Calculations with BLYP, run in the unnamed plane-wave code, were used to find the volume per atom that brings the pressure of Ag (bcc) to 0 GPa, allowing a deviation of 1 GPa. Calculations for this entry are available only at 17.161, 17.942, 18.155, 19.5, 20.281 and 21.841 Å³.

The search begins at 18.155 Å³, where the result is 6 GPa. Given that a smaller volume means a higher pressure, a result that is too high calls for a move toward 21.841 Å³. The run there gives −6 GPa. By a linear estimate from the last two runs, the target should lie near 20.00 Å³. Using the closest available setting, 20.281 Å³, gives −3 GPa. The results at 18.155 Å³ and 20.281 Å³ enclose the target. The run at 19.5 Å³, which lies between them, comes out at 0 GPa. With this the result falls inside the tolerance, so no further runs are needed.